At which thickness of a film with (100) faces does the surface energy of ZnAlNO (Pca2_1) reach 1.633 J/m², within 0.001 J/m²? We answer this with PBEsol calculations in the unnamed code. Only the settings 5.5, 8.2, 11 and 13.7 Å are available for runs.

Starting at 8.2 Å, the result is 1.610 J/m². That is too low, and one run does not show which way to go, so a second run is made at 13.7 Å. It gives 1.633 J/m². With 1.633 J/m² at 13.7 Å, the target of 1.633 J/m² is reached after two runs.